This search addresses the biaxial strain in the (0001) plane at which MgSiAsP (R3m) attains a density of 3.01 g/cm³ (tolerance 0.01 g/cm³), using VASP 6.6.1 at the LAK level. Only the settings -3, -1.5, 0, +1.5 and +3 % were accessible to the calculations.

The first run, at 0 %, gives 2.88 g/cm³.

Because stretching a crystal usually lowers its density and the current value was too low, -3 % was chosen for the next run, giving 3.01 g/cm³.

The tolerance is therefore satisfied, and the search was completed after two runs.